**Finding the strain along [001] under uniaxial stress that gives TiVCN (P4/mmm) a chosen density**

Using PBEsol in VASP, we vary the strain along [001] under uniaxial stress for TiVCN (P4/mmm) until its density comes to 5.62 g/cm³, within 0.01 g/cm³. The set of possible settings is limited to -2, -1, 0, +1 and +2 %.

The search begins with a run at 0 %, which gives 5.69 g/cm³.

Because stretching a crystal usually lowers its density, a value that is too high calls for +2 % next. This run gives 5.62 g/cm³. The result lies within the tolerance, and the search is done after two runs.